The formation energy of Al5Ga3Sb4As4 (Cm) as a function of share of Ga replaced by In: locating a target value

For Al5Ga3Sb4As4 (Cm), we look for the share of Ga replaced by In that gives a formation energy of -0.068 eV/atom, accepting a deviation of 0.001 eV/atom. The runs are done with the unnamed code at the PBEsol level. For this question, only the settings 0, 33.3, 66.7 and 100 % are open to us in the runs.

The first run, at 33.3 %, gives -0.054 eV/atom.

This is too high, and one point alone does not tell us which way to move. The second run, at 100 %, gives -0.040 eV/atom.

The last step went the wrong way. We turn around and try 0 %, on the other side. It gives -0.068 eV/atom.

With this, the target of -0.068 eV/atom is met within the tolerance, and the search stops.